I ask at which strain along [001] under uniaxial stress the maximum zone-centre phonon frequency without LO shift of BP (zinc blende) reaches 823.28 cm⁻¹, within 0.70 cm⁻¹, and answer this with r2SCAN calculations in the unnamed code. The settings available to me were -2.4, -1.6, -0.8 and 0 %, and I have no results in between.

I start at 0 % and obtain 818.20 cm⁻¹.

My first result, obtained at one limit of the settings, was below the target. With only one direction left to explore, I ran -0.8 % next and obtained 823.36 cm⁻¹.

This matches the target of 823.28 cm⁻¹ within the tolerance, so I stopped the search after two runs.